The aim here is to find the share of Y replaced by Bi at which YCuO2 (R-3m) has a mean nearest-neighbour distance of 1.948 Å, within 0.001 Å. The calculations use PBEsol in VASP. We only have calculations at 0, 33.3, 66.7 and 100 %, so those are the settings to choose from.

We start at 33.3 %, which gives 1.931 Å.

The target is higher than that, but one point isn't enough to know which way to go. A run at 100 % gives 1.948 Å. That counts as a match for the target, and the search ends here after two runs.